The question is which of 13 crystals of space group Pm-3n has a quasiparticle mass enhancement of 1.010, within 0.010. We calculate the quasiparticle mass enhancement one candidate at a time with PBEsol+DMFT in w2dynamics. All structures used here come from an earlier relaxation with r2SCAN. The DMFT results are for the paramagnetic state at 600 K.

The maximum lasting d-shell moment for each candidate is already known from earlier calculations:

```
candidate  max. lasting moment of a d shell (μB)
V3Ge                                       0.301
Ta3Pd                                      0.022
V3Al                                       0.462
V3Ni                                       0.303
V3Sn                                       0.400
PtMo3                                      0.136
Nb3Ni                                      0.108
IrMo3                                      0.153
Cr3Si                                      0.135
RhMo3                                      0.151
Mn3Si                                      1.081
Nb3Al                                      0.194
Nb3Sn                                      0.176
```

Among crystals of space group Pm-3n, those with a larger maximum lasting d-shell moment mostly have a larger quasiparticle mass enhancement as well, judging by earlier results. That shapes which candidate we try. Our first run is on V3Ge, which gives 1.322. That is too high, so we move to a crystal with a smaller maximum lasting d-shell moment: Ta3Pd, at 0.022 μB. It gives 1.007. So this is the one, and the search ends here.